**Picking a crystal from crystals that contain vanadium to match a set formation energy**

Problem: which of 11 crystals that contain vanadium has a formation energy of -0.8684 eV/atom, within 0.0900 eV/atom? I calculate the formation energy with mBEEF in VASP 6.6.1, one candidate at a time. For every candidate the mean atomic mass is known beforehand:

```
candidate,structure,mean atomic mass (u)
HfVO4,P-42_1m,49
VS,NiAs type,42
Zr2VC3,P-3m1,45
VRe,CsCl type,119
V3Ru,Cmcm,63
VNi4Mo,Pmmm,64
Ti2VC3,P-3m1,30
ZrHf2VN4,P3m1,69
Ta2VC3,P-3m1,75
MgV2O6,C2/m,25
VIrO4,Cmmm,51
```

Among crystals that contain vanadium, a higher mean atomic mass has mostly gone with a higher formation energy in earlier results, and this guides my choice.

1. For VRe, my first candidate, I obtain -0.4395 eV/atom.
2. To bring the value down I need a lower mean atomic mass, so I calculate Ta2VC3 (75 u) and find -0.5207 eV/atom.
3. The result is above the target. Next I try VNi4Mo, whose mean atomic mass is lower (64 u), and obtain -0.1516 eV/atom.
4. The value for VNi4Mo moved the wrong way. The mean atomic mass is clearly not the only thing that counts, and I continue. To bring the value down I need a lower mean atomic mass, so I calculate Zr2VC3 (45 u) and find -0.7291 eV/atom.
5. I draw a straight line through the last two results. It meets the target at a mean atomic mass near 40 u, so I take VS, with 42 u, and get -0.8490 eV/atom.

That matches the target of -0.8684 eV/atom within the tolerance, so I stop here.